The question is which biaxial strain in the (0001) plane gives TiCr3Mo4N8 (P3m1) a density of 8.56 g/cm³, within 0.03 g/cm³. It was answered by calculations with PBEsol in VASP. Calculations are available only at the following settings: -4.5, -3, -1.5 and 0 %.

A first calculation at 0 % yields 8.00 g/cm³.

The value so far is too low. Since stretching a crystal usually lowers its density, the next setting to try is -3 %, which gives 8.37 g/cm³.

A straight-line estimate through the last two runs lands at about -4.5 %. Since -4.5 % is the nearest available setting, that was run next, giving 8.56 g/cm³.

That meets the target within the tolerance, which ends the search after three runs.